The question is which of 14 crystals of space group Immm that contain silicon has a volume per atom of 13.64 Å³, within 0.20 Å³. The volume per atom is calculated for one candidate at a time with SevenNet-0 in SevenNet.

For every candidate, the known mean atomic mass is given in the following table.

| candidate | mean atomic mass (u) |
|---|---|
| ZrSi3O8 | 25.3 |
| SiGe3O8 | 31.2 |
| Si2GeSnO8 | 31.3 |
| Hf2Nb2SiN5 | 64.1 |
| ZrHfSi2O8 | 37.8 |
| W2MoSi6 | 70.2 |
| TiSi2SnO8 | 29.2 |
| SiGe2SnO8 | 35.0 |
| HfSi2SnO8 | 40.1 |
| TiSi3O8 | 21.7 |
| WMoSi2O8 | 38.7 |
| Ti3SiO8 | 25.0 |
| VW3Si8 | 68.9 |
| ZrSi2SnO8 | 32.8 |

Among crystals of space group Immm that contain silicon, a higher mean atomic mass has mostly gone with a larger volume per atom in earlier results. The choice of candidates follows this trend. The search opens with Hf2Nb2SiN5, which gives 10.65 Å³. This is too low, so a crystal with a higher mean atomic mass is next: W2MoSi6, with 70.2 u. It gives 13.68 Å³. Thus the crystal being looked for is found after two runs.